## The work function of films with (010) faces and the choice of a suitable crystal

Using PBE in GPAW, the work function is calculated for one candidate after another, in order to find which of 9 films with (010) faces reaches 2.1 eV within 0.1 eV. For each candidate, the mean nearest-neighbour distance has already been calculated. The values are as follows.

```
candidate        crystal structure    film  mean nearest-neighbour distance (Å)
Lu2Al2InAs(010)               Amm2   6.3 Å                               2.8319
TiWO4(010)                    Cmmm  10.4 Å                               1.9489
PdTeSe(010)                 P2_1/c  12.8 Å                               2.5973
Pt2TeSe2S(010)                  Cm   7.6 Å                               2.4528
ZrTiSi2(010)                Pmc2_1  10.4 Å                               2.5270
Bi3Sb(010)                      Cm   6.8 Å                               2.9454
BaSrBi(010)                   Imm2   5.3 Å                               3.4515
WMoC(010)                   Pna2_1  12.2 Å                               2.0860
ZrHf3O8(010)                  Cmmm   3.5 Å                               2.0602
```

Among films with (010) faces, the work function has in earlier results mostly fallen as the mean nearest-neighbour distance rises, and the search is guided accordingly.

Starting with Pt2TeSe2S(010), the calculated work function is 5.0 eV.

To lower the result, the search moves to a larger mean nearest-neighbour distance: Bi3Sb(010), with 2.9454 Å, gives 4.0 eV.

Since the value is too high, a candidate with a larger mean nearest-neighbour distance is chosen, namely BaSrBi(010) (3.4515 Å). The calculation gives 2.1 eV.

This crystal therefore satisfies the condition, and the search ends after three runs.